## Search among crystals of space group Fd-3m that contain oxygen for a target bulk modulus

The aim is to find, among 10 crystals of space group Fd-3m that contain oxygen, one with a bulk modulus of 120.84 GPa within 3.00 GPa. Candidates are calculated one at a time with PET-OMat-S in UPET 0.3.1.

From earlier calculations, the candidates have the following values of mean nearest-neighbour distance.

| candidate | mean nearest-neighbour distance (Å) |
|---|---|
| KBO2 | 1.8440 |
| RbAlO2 | 2.1583 |
| Zn2Re2O7 | 2.0079 |
| La2V2O7 | 2.0699 |
| CsAlO2 | 2.1830 |
| KAlO2 | 2.1462 |
| RbRu2O6 | 2.0518 |
| Mn2Re2O7 | 2.0187 |
| FeNiO2 | 2.1406 |
| RbRe2O6 | 2.0791 |

Earlier results for crystals of space group Fd-3m that contain oxygen show that those with a larger mean nearest-neighbour distance mostly have a lower bulk modulus. This guides the choice of candidates.

The search begins with Mn2Re2O7. Its bulk modulus is calculated as 165.15 GPa. The value lies above the target. The next candidate has a larger mean nearest-neighbour distance: RbAlO2, at 2.1583 Å, which gives 88.89 GPa. Drawing a straight line through the two latest results gives a mean nearest-neighbour distance of about 2.0998 Å. RbRe2O6, with 2.0791 Å, is closest among those left and yields 122.37 GPa. This crystal fulfils the requirement. No further candidates are examined.